Question: at which biaxial strain in the (0001) plane does the effective electron mass of NaLiTaNbO6 (R3) reach 0.983 mₑ, within 0.005 mₑ? Answered by calculations with PBEsol in Quantum ESPRESSO. The admissible settings are -0.75, 0, +0.75 and +1.5 %, and no others.

The first run is at 0 % and gives 1.041 mₑ. The result exceeds the target. To find the direction, a second run is made at +0.75 %, giving 1.009 mₑ.

A straight line through the last two runs reaches the target at about +1.36 %. The nearest available setting is +1.5 %, which gives 0.982 mₑ. That meets the target of 0.983 mₑ within the tolerance, so no further run is needed.